**The effective electron mass of crystals that contain boron: a search for a set value**

We look for an effective electron mass of 0.34 mₑ, within 0.02 mₑ, among 13 crystals that contain boron. Each candidate is calculated separately. The method is AM05, the program SIESTA.

The band gap of every candidate is known from earlier calculations. Here they are.

\begin{tabular}{lr}
\hline
candidate & band gap (eV) \\
\hline
LiBS2 (R3m) & 0.8 \\
Al2GaBN4 (I-42m) & 3.0 \\
RbZn2BBr2O3 (R32) & 4.0 \\
GaBN2 (P3m1) & 3.4 \\
RbZn2BH2O3 (R32) & 4.4 \\
InBN2 (R3m) & 0.9 \\
LuBO3 (R-3c) & 5.1 \\
Al2In3BN6 (Cm) & 1.1 \\
ScBO3 (R-3c) & 4.3 \\
Ga2BN3 (R3) & 2.6 \\
Al2In3BP6 (Cm) & 0.5 \\
InBN2 (P3m1) & 0.8 \\
GaBSbP (P3m1) & 0.7 \\
\hline
\end{tabular}

We choose the next candidate with a rule from earlier results. For crystals that contain boron, the effective electron mass is mostly larger when the band gap is larger.

We begin with InBN2 (P3m1) and obtain 0.17 mₑ. This is too low. So we pick a crystal with a larger band gap: Al2In3BN6, with 1.1 eV. It gives 0.19 mₑ. Linear estimate puts the band gap at about 3.4 eV, so GaBN2 (3.4 eV) is next. It gives 0.40 mₑ. The straight line through the last two results reaches the target at a band gap of about 2.7 eV, and Ga2BN3 (2.6 eV) is closest among those left. It gives 0.35 mₑ. The result is close enough to 0.34 mₑ, and the search stops here.